**Screening sheets that contain oxygen for a target electron affinity**

Among 12 sheets that contain oxygen, which one has an electron affinity of 2.41 eV to within 0.20 eV? I find out by calculating candidates one by one with PBE+D3(BJ), in VASP.

From earlier calculations, the candidates have the band gaps shown here.

| candidate | form | band gap (eV) |
|---|---|---|
| Li4I2O | 3 layers | 4.314 |
| HfO2 | 3 layers | 4.681 |
| SnPbO2 | 4 layers | 0.787 |
| NiO2 | single layer | 1.285 |
| Hg3B2O6 | 2 layers | 3.012 |
| WO2 | single layer | 1.443 |
| As2O3 | 3 layers | 3.642 |
| Sb2Te2O | 2 layers | 0.386 |
| MnC2O6 | 2 layers | 1.695 |
| NiPtO4 | single layer | 0.543 |
| MgZnH4O4 | single layer | 2.458 |
| LiIO4 | 3 layers | 1.969 |

I choose candidates with the help of earlier results for sheets that contain oxygen: in these, the band gap and the electron affinity mostly move in opposite directions, so a larger band gap points to a smaller electron affinity.

1. A first calculation, for NiPtO4, gives an electron affinity of 6.79 eV.
2. The value exceeds the target. Next comes Hg3B2O6, with a larger band gap of 3.012 eV, and it gives 3.57 eV.
3. The linear estimate through the last two points is a band gap of 3.901 eV. The nearest candidate still open is As2O3, with 3.642 eV. The result is 2.40 eV.

This is the crystal I was looking for.